## Screening crystals of space group Cc for a specified band gap

This experiment searches 8 crystals of space group Cc for a band gap of 6.32 eV, with a tolerance of 0.08 eV. The band gap of each candidate is obtained separately with r2SCAN in GPAW. The table below lists the mean nearest-neighbour distance of each candidate, taken from earlier calculations.

```
candidate  mean nearest-neighbour distance (Å)
Si3GeC2                                   1.98
Ga2TeSeS                                  2.39
AlIn2N3                                   1.98
LiAsSe2                                   2.48
BaPCl                                     2.57
SiO2                                      1.62
Si3Ge4Sn                                  2.42
GeSn3                                     2.67
```

For crystals of space group Cc, previous results show that the band gap is mostly smaller where the mean nearest-neighbour distance is larger. The next candidate is chosen with this in mind.

1. The search starts with GeSn3, which gives 0.00 eV.
2. Since the value lies below the target, SiO2 is chosen for its smaller mean nearest-neighbour distance of 1.62 Å. Its result is 6.37 eV.

The crystal sought has thus been found, and the search is complete.